The hunt through crystals that contain silicon for a given Young's modulus

Among 13 crystals that contain silicon, we look for one whose Young's modulus is 422.9 GPa, give or take 10.0 GPa, using GFN1-xTB in tblite to calculate one candidate after another. The following table lists the mean nearest-neighbour distance of the candidates, known from earlier calculations.

| candidate | mean nearest-neighbour distance (Å) |
|---|---|
| Si3Ge4Sn2C (R3m) | 2.395 |
| Si6GePb (P3m1) | 2.459 |
| Si2Ge3Sn5 (Cm) | 2.552 |
| Si2PbN4 (Imma) | 1.884 |
| Si7GeSn2 (Imm2) | 2.453 |
| Si4SnC5 (Imm2) | 1.923 |
| Si5Sn3 (C2/c) | 2.452 |
| SiC7 (P-43m) | 1.636 |
| Si3Ge4Sn (P-43m) | 2.481 |
| SiGe3 (Cm) | 2.476 |
| Si3PbC4 (Cm) | 1.958 |
| SiGe5C2 (P-42m) | 2.223 |
| Si3Sn (C2/m) | 2.451 |

Among crystals that contain silicon, a larger mean nearest-neighbour distance has mostly gone with a lower Young's modulus in earlier results, and the search uses this to pick candidates. Calculated first, Si3Ge4Sn yields a Young's modulus of 84.3 GPa. The value is below the target, so the next choice is Si2PbN4, with a smaller mean nearest-neighbour distance of 1.884 Å, and it gives 314.2 GPa. The result is too low. Aiming higher, we pick a candidate with a smaller mean nearest-neighbour distance, namely SiC7 with 1.636 Å, and obtain 683.9 GPa. After three runs, the search stops here. The pattern in the data, together with the rule behind the search, places the wanted mean nearest-neighbour distance somewhere between 1.636 Å and 1.884 Å. None of the remaining candidates lies in that interval, and the best result so far is 314.2 GPa, for Si2PbN4.